### Finding the strain along [0001] under uniaxial stress at which CuAuSn2 (P-3m1) reaches a target density

Question: at which strain along [0001] under uniaxial stress does the density of CuAuSn2 (P-3m1) reach 10.08 g/cm³, within 0.01 g/cm³? Calculations with PBEsol in GPAW answer it. Runs are possible only at 0, +1.2, +2.4 and +3.6 %.

At 0 %, the first result is 10.17 g/cm³. Because stretching a crystal usually lowers its density, a value that is too high calls for a step toward +1.2 %. That run yields 10.12 g/cm³. The last two runs, joined by a straight line, point to about +2.2 %. The next run, at +2.4 %, the nearest available setting, gives 10.08 g/cm³. With this result inside the tolerance, the search ends. It takes three runs in all.